The goal is the share of Br replaced by Cl that brings the band gap of AgBr (zinc blende) to 1.56 eV, with a tolerance of 0.01 eV. The runs use r2SCAN in the unnamed code. The available runs cover 0, 25, 50, 75 and 100 % and no other settings.

We start at 100 % and obtain 1.65 eV. The first run uses a setting at the end of the available range and gives a value that is too high. Only settings on one side remain, so the next run uses 50 %, which gives 1.58 eV.

A linear estimate from the last two runs puts the target near 36 %. We run at 25 %, the closest available setting, and obtain 1.56 eV. The search ends at 25 % with 1.56 eV, close enough to 1.56 eV, after three runs.